Using PBEsol in VASP, the formation energy is calculated for candidates from a set of 16 crystals of space group P2, one after another, until one reaches -0.43 eV/atom within 0.10 eV/atom. For each candidate, the mean nearest-neighbour distance has already been calculated. These values are given in the table that follows.

| candidate | mean nearest-neighbour distance (Å) |
|---|---|
| HfTiV2O8 | 1.9171 |
| Ti2Al5Pt | 2.7166 |
| HfTi2NbO8 | 1.9644 |
| Li6BiSbO8 | 2.0344 |
| La2TaNbO8 | 2.0005 |
| ZrTaVSi6 | 2.5388 |
| Li6BiAsO8 | 1.9608 |
| InAu9Sn2 | 2.8555 |
| TaNbIn2O8 | 1.9610 |
| HfTiMoSi6 | 2.5482 |
| ZrVSi4 | 2.5345 |
| ZnHg5SeS5 | 2.4662 |
| LaLuTa2O8 | 1.9874 |
| WGePbO6 | 1.7960 |
| LuScTa2O8 | 1.9620 |
| LuScNb2O8 | 1.9484 |

For crystals of space group P2, earlier results show a general trend: where the mean nearest-neighbour distance is larger, the formation energy is mostly higher. This trend guides the choice.

1. The search begins with ZrVSi4, and the calculation gives -0.56 eV/atom.
2. Because the last result is too low, the search moves to a crystal with a larger mean nearest-neighbour distance, namely HfTiMoSi6 (2.5482 Å). The result is -0.61 eV/atom.
3. Contrary to the rule of thumb, HfTiMoSi6 gives a value further from the target. This shows that the mean nearest-neighbour distance does not decide the outcome alone, and the search goes on. Since the result is below the target, a crystal with a larger mean nearest-neighbour distance is chosen next. This is Ti2Al5Pt, whose mean nearest-neighbour distance is 2.7166 Å, and its result is -0.40 eV/atom.

This crystal meets the target of -0.43 eV/atom within the tolerance, and the search ends after three runs.